Which pressure gives Te (Pm-3m) a volume per atom of 30.42 Å³, within 0.10 Å³? We address this with PBEsol calculations in Quantum ESPRESSO 7.5. Calculations are available only at 0, 1.5, 3 and 4.5 GPa.

The first run, at 0 GPa, gives 31.13 Å³. The current result is too high. It is known that pressure lowers the volume per atom. This points to 3 GPa, which yields 29.75 Å³. We draw a straight line through the last two results. It reaches the target at about 1.5 GPa. At 1.5 GPa, the nearest option, we obtain 30.39 Å³. This is within the tolerance, so no further run is needed.